Which of 11 crystals that contain oxygen reaches a Young's modulus of 144.4 GPa, to within 6.0 GPa? Candidates are calculated in turn with MACE-MPA-0 in MACE 0.3.16.

The table below lists the formation energy of every candidate, taken from earlier calculations.

\begin{tabular}{lr}
\hline
candidate & formation energy (eV/atom) \\
\hline
Na2NbSbO6 (P4/mmm) & -2.110 \\
Ba2Zr3PbO9 (P4/mmm) & -3.100 \\
Ca3PbO (Pm-3m) & -1.615 \\
Sn2As2O7 (Fd-3m) & -1.259 \\
MgHfO3 (R3c) & -3.344 \\
Hf4ZnCdO10 (Amm2) & -3.091 \\
KNaPd4O6 (R3m) & -0.891 \\
Si2GeCO8 (C2) & -2.119 \\
GaInBi2O6 (P-6m2) & -1.575 \\
Hf3NbO8 (P2/m) & -3.419 \\
TiNbO4 (Pca2\_1) & -2.898 \\
\hline
\end{tabular}

For crystals that contain oxygen, earlier results link a higher formation energy with a lower Young's modulus in most cases, which indicates where to look next.

1. First, Hf3NbO8 is calculated, giving a Young's modulus of 231.6 GPa.
2. This is too high, so a crystal with a higher formation energy is next: Si2GeCO8, with -2.119 eV/atom. It gives 88.3 GPa.
3. The last two results, taken along a straight line, suggest a formation energy of roughly -2.628 eV/atom. Among the candidates left, TiNbO4 with -2.898 eV/atom is the closest match and gives 142.5 GPa.

This crystal is the one sought, which ends the search after three runs.